Which of 13 films that contain nitrogen has an electron affinity of 5.027 eV, give or take 0.080 eV? To answer this, we calculate the electron affinity of one candidate after another, using PBE in GPAW 26.7.0. Before these calculations, all structures were relaxed with a different method, r2SCAN. The table below lists the band gap of every candidate, taken from earlier calculations.

```
candidate	crystal structure	film	band gap (eV)
Sn3N4(0001)	P6_3/m	6.9 Å	0.202
MgGeN2(11-20)	R3m	9.6 Å	0.773
In3AsPN(010)	Cm	8.1 Å	0.853
BN(110)	zinc blende	5.1 Å	2.487
AlN(110)	zinc blende	6.2 Å	2.554
InN(10-10)	wurtzite	6.2 Å	0.728
NaNO2(110)	Imm2	15.2 Å	2.406
Al3AsPN(11-20)	P3m1	3.7 Å	1.651
In3As2N(100)	I-4m2	4.1 Å	0.301
AlGa3P2N2(010)	Cm	8.8 Å	1.407
ScN(110)	zinc blende	8.6 Å	1.390
InAlN2(010)	Pna2_1	10.0 Å	1.265
SiGeSnN4(010)	P2_1/m	4.7 Å	0.160
```

Among films that contain nitrogen, earlier results show that the electron affinity is mostly smaller when the band gap is larger, which gives us a sensible order in which to test the candidates.

1. The first candidate is MgGeN2(11-20), and the calculation gives 4.063 eV.
2. That falls short of the target, so we move to Sn3N4(0001), which has a smaller band gap of 0.202 eV. The calculation gives 4.849 eV.
3. Because the value is below the target, we look for a smaller band gap and take SiGeSnN4(010) (0.160 eV). Its result is 5.503 eV.

No untried candidate has a band gap between 0.160 eV and 0.202 eV, which is the range that the results so far and the guiding rule point to for the crystal we are after. The search for a crystal meeting the target of 5.027 eV therefore finishes after three runs without a match, and the best result remains that of Sn3N4(0001), at 4.849 eV.